Among 14 crystals of two elements, one with a transverse speed of sound of 2.3 km/s to within 0.1 km/s is sought. Candidates are calculated one after another, using LDA in CP2K.

The mean atomic mass of each candidate is already known and is listed below.

| candidate | mean atomic mass (u) |
|---|---|
| Al3Cu (Cu3Au type) | 36.1 |
| YGa3 (Cu3Au type) | 74.5 |
| ZrN (rock salt) | 52.6 |
| ZnSe (zinc blende) | 72.2 |
| AsI3 (P-31m) | 113.9 |
| SiGe (NiAs type) | 50.4 |
| ScN (zinc blende) | 29.5 |
| CoGe2 (fluorite) | 68.1 |
| CaTe (rock salt) | 83.8 |
| GaN (wurtzite) | 41.9 |
| Si3Sn5 (P-43m) | 84.7 |
| Mg2Si (antifluorite) | 25.6 |
| Al2Co (antifluorite) | 37.6 |
| GeSn (rock salt) | 95.7 |

Earlier results for crystals of two elements show that those with a higher mean atomic mass mostly have a lower transverse speed of sound. This guides the choice of candidates.

1. The search begins with Al2Co, which gives 3.5 km/s.
2. Since the value exceeds the target, the search moves to a higher mean atomic mass and takes CoGe2 (68.1 u). Its result is 2.3 km/s.

This lies within the tolerance, which identifies this crystal as the one sought.